Screening crystals of space group F-43m by effective hole mass

Using PBEsol in GPAW, I calculate the effective hole mass of 8 crystals of space group F-43m one at a time until one gives 2.9 mₑ within 0.1 mₑ.

Earlier calculations provide the band gap for each candidate, as follows.

| candidate | band gap (eV) |
|---|---|
| Si7GeC8 | 1.333 |
| Si7PbC8 | 1.455 |
| CsRbAgSbCl6 | 1.084 |
| CsRbAgBiCl6 | 1.541 |
| CsRbPtCl6 | 1.877 |
| NaLiAg6I8 | 1.736 |
| Si7SnC8 | 1.333 |
| CsRbTlSbCl6 | 1.101 |

Among crystals of space group F-43m, those with a larger band gap have mostly shown a larger effective hole mass in earlier results. I relied on this when selecting candidates.

1. The first candidate is Si7SnC8, with an effective hole mass of 0.7 mₑ.
2. Since the value is below the target, I choose CsRbPtCl6, whose band gap is larger at 1.877 eV. Its result is 2.9 mₑ.

With this result, the search is complete. This is the crystal I was after.